Using UPET 0.3.1 with PET-OMAD-S, a series of runs for AlGa2As2P (I-4m2) was made to locate the biaxial strain in the (100) plane that gives a density of 4.561 g/cm³ to within 0.010 g/cm³. At -3.6, -2.4, -1.2 and 0 %, and at no other setting, runs could be performed.

The first run, at -1.2 %, gives 4.465 g/cm³. It is known that stretching a crystal usually lowers its density. With the current value too low, -2.4 % is chosen next and yields 4.536 g/cm³. Still short of the target, the search continues further on at -3.6 %, where the result is 4.607 g/cm³. No available setting meets the target. Between the neighbouring settings -3.6 % and -2.4 % the results bracket 4.561 g/cm³, but both lie outside the tolerance. Linear interpolation gives about -2.8 % for the target, and the closest result is that of -2.4 %, at 4.536 g/cm³.